The question here is which biaxial strain in the (001) plane brings the density of Cu3Ag3Sn2 (Pmm2) to 9.760 g/cm³, with a tolerance of 0.007 g/cm³. The runs were done with PET-OMAD-S in UPET 0.3.1. Only the settings -0.75, 0, +0.75 and +1.5 % are available for runs.

The search begins with a run at 0 %, which gives 9.696 g/cm³.
The current result is too low. We know that stretching a crystal usually lowers its density, so we move to -0.75 %, and the value there is 9.755 g/cm³.
That is within the tolerance, which ends the search after two runs.